I tried to identify which of 12 crystals that contain germanium has a minimum direct gap matching 3.34 eV within 0.20 eV. For this I ran LAK calculations in VASP, one candidate at a time. The atomic positions and cell shapes come from a relaxation that I had done before with PBE. The table below lists the mean atomic mass of each candidate, which was already known.

```
candidate           mean atomic mass (u)
ZrGeO4 (P-4m2)                        38
Mg4GeSnO8 (P3m1)                      30
TiGe3O8 (C2/m)                        33
Si3Ge4Sn (Amm2)                       62
HfGeO4 (P2_1/c)                       53
Sc2GeTe2Se2 (Imm2)                    82
Mg2TiGeO6 (R3)                        27
Zr2GeO6 (C222)                        39
HfSi3GeSnN8 (Pm)                      40
Zr3Hf3Ge2O16 (C2)                     50
Cd2GeSnO6 (R3)                        51
SiGeSn2 (P3m1)                        85
```

Since earlier results for crystals that contain germanium show that a higher mean atomic mass mostly means a smaller minimum direct gap, I used the mean atomic mass to decide where to look next.

The first candidate I calculated was Zr2GeO6, and its minimum direct gap came out as 4.71 eV.

This was too high, so I chose a crystal with a higher mean atomic mass next: HfGeO4, whose mean atomic mass is 53 u. It gave 3.25 eV.

This crystal is the one I was looking for, so the search ended there.